We want to find the biaxial strain in the (0001) plane at which Ag2PbAsI (P3m1) has an in-plane stress of 1.0 GPa, within 0.1 GPa. To find it, we use calculations with PBEsol, carried out in VASP 6.6.1. Calculations are available only at the following settings: -1.5, -0.75, +0.75 and +1.5 %.

We start at −1.5 % and obtain −1.0 GPa. The value so far is too low. Since more stretching needs more tensile stress, the next setting should lie on the side this indicates, so we try +0.75 %. It gives 0.5 GPa. A linear estimate from the last two runs puts the target at about +1.50 %. The nearest setting we can use is +1.5 %, and it gives 1.0 GPa. This meets the target. At +1.5 % the value is 1.0 GPa, and the search took three runs.

The following table gathers every run from this section, in the order in which it was performed.

```json
[
  {"strain (%)": -1.5, "in-plane stress (GPa)": -1.0},
  {"strain (%)": 0.75, "in-plane stress (GPa)": 0.5},
  {"strain (%)": 1.5, "in-plane stress (GPa)": 1.0}
]
```